We look for a transverse speed of sound of 1.65 km/s, within 0.07 km/s, among 12 crystals of four elements. Each candidate is calculated separately. The method is SevenNet-l3i5, the program SevenNet.

We start from the mean atomic mass, which is known for all candidates:

| candidate | mean atomic mass (u) |
|---|---|
| AlGa2InSb4 (Cm) | 96.04 |
| Y2SiGeO7 (Cm) | 35.50 |
| Pd4Pt2Si2Ge (Amm2) | 104.96 |
| NaLaHf2O6 (P4/mmm) | 61.49 |
| HfTi2WSi4 (Pmm2) | 71.30 |
| Al2B2SbAs3 (Cm) | 52.76 |
| Y3BiSe2O4 (Amm2) | 69.76 |
| BaCaHf2O6 (P4/mmm) | 63.04 |
| CoHgAsBr (P3m1) | 103.59 |
| MgZn5Cd2O8 (Pm) | 44.00 |
| CaTi2PbO6 (Pmm2) | 43.90 |
| Sr3Nb2SnO9 (P4/mmm) | 47.42 |

The mean atomic mass helps us here. In earlier results for crystals of four elements, crystals with a higher mean atomic mass mostly had a lower transverse speed of sound. The search begins with CaTi2PbO6, which gives 2.54 km/s. This lies above the target. So we move to a higher mean atomic mass. Y3BiSe2O4 has 69.76 u and gives 1.71 km/s. So this is the crystal we were looking for.